Runs with LDA in GPAW determine the pressure at which Si2Ge2SnC (P3m1) has a lattice parameter c of 11.963 Å, within 0.004 Å. Runs are possible at 0, 2, 4 and 8 GPa only.

A first run at 0 GPa returns 12.139 Å. So far the result is too high, and pressure usually shortens the lattice parameters. The next run therefore uses 2 GPa and yields 12.034 Å. By a linear estimate from the last two runs, the target lies at about 3.4 GPa. At the nearest setting, 4 GPa, the result is 11.974 Å. The last step moved the right way but not far enough, so the next run goes further, to 8 GPa. It gives 11.963 Å. This meets the target of 11.963 Å within the tolerance, so no further run follows.